### Minimum direct gap across crystals of two elements: search for a target value

Goal: a minimum direct gap of 1.981 eV (tolerance 0.200 eV) among 10 crystals of two elements. Method: evGW@r2SCAN in VASP 6.6.1, one candidate per run. Before these calculations, I relaxed all structures with r2SCAN+rVV10. For every candidate, the mean atomic mass was known beforehand. It is listed below.

```
candidate   structure  mean atomic mass (u)
WSe2         P6_3/mmc                113.93
SnSe             Pnma                 98.84
CS2            rutile                 25.38
WS2          P6_3/mmc                 82.65
BN           P6_3/mmc                 12.41
WTe2         P6_3/mmc                146.35
GeH4       P2_12_12_1                 15.33
Se2C           rutile                 56.65
MoO3             Cmcm                 35.99
Te2C           rutile                 89.07
```

I guide the choice by a trend seen in earlier results for crystals of two elements: those with a higher mean atomic mass mostly have a smaller minimum direct gap. I started with GeH4 and obtained 10.148 eV. Since the value exceeds the target, I took WTe2, whose mean atomic mass is higher at 146.35 u. The result was 1.423 eV. To bring the value up, I picked WSe2, with a lower mean atomic mass (113.93 u), and got 2.082 eV. That matches the target of 1.981 eV within the tolerance, so this is the crystal I was after.